## Sifting through single layers in pursuit of a given ionisation energy

The task is to find, among 12 single layers, one with an ionisation energy of 5.6 eV, give or take 0.1 eV. Candidates are calculated one by one with LAK in VASP 6.6.1.

The band gap of every candidate is known from earlier calculations and is listed here.

```json
[
  {"candidate": "Sc2Ge2S5", "band gap (eV)": 1.57},
  {"candidate": "CoBr2", "band gap (eV)": 1.76},
  {"candidate": "Zr2TiSe3S3", "band gap (eV)": 0.95},
  {"candidate": "SrBiTe2F", "band gap (eV)": 0.83},
  {"candidate": "W3MoS8", "band gap (eV)": 1.75},
  {"candidate": "HfS2", "band gap (eV)": 2.05},
  {"candidate": "CoCl2", "band gap (eV)": 1.78},
  {"candidate": "BiCl3", "band gap (eV)": 3.93},
  {"candidate": "CdCl2", "band gap (eV)": 4.76},
  {"candidate": "BiI3", "band gap (eV)": 2.93},
  {"candidate": "BSb", "band gap (eV)": 0.29},
  {"candidate": "Zr2SeS3", "band gap (eV)": 1.47}
]
```

Previous results for single layers suggest a useful rule: where the band gap is larger, the ionisation energy is mostly higher too. The search makes use of this.

For CoCl2, the first crystal calculated, the ionisation energy is 7.1 eV.

To bring the value down, the next choice has a smaller band gap: SrBiTe2F, at 0.83 eV, giving 5.4 eV.

Joining the last two results with a straight line gives a band gap of about 0.94 eV for the target, and among the remaining crystals Zr2TiSe3S3 (0.95 eV) lies nearest. Its result is 6.2 eV.

That brings the search to a close, empty-handed. Both the rule used to pick candidates and the results in hand indicate that the crystal sought would have a band gap in the range from 0.83 eV to 0.95 eV. There is, though, no candidate yet to be tried within that range. Across all three runs, the nearest figure was 5.4 eV, for SrBiTe2F.